This section determines, by PBEsol calculations in VASP, the share of Ag replaced by Pd that brings the mean nearest-neighbour distance of Ag (fcc) to 2.7781 Å within 0.0050 Å. The set of permitted settings is restricted to 0, 25, 50, 75 and 100 %.

Run 1: at 100 %, result 2.7386 Å.

With 50 %, the next run gives 2.7805 Å. This setting was chosen because the first run, made at the outermost available setting, gave a value below the target, which leaves settings on one side only.

With this result the target of 2.7781 Å is reached within the tolerance, and the search stops.

Exact 2.7781 Å: about 52.9 %, by interpolation between runs.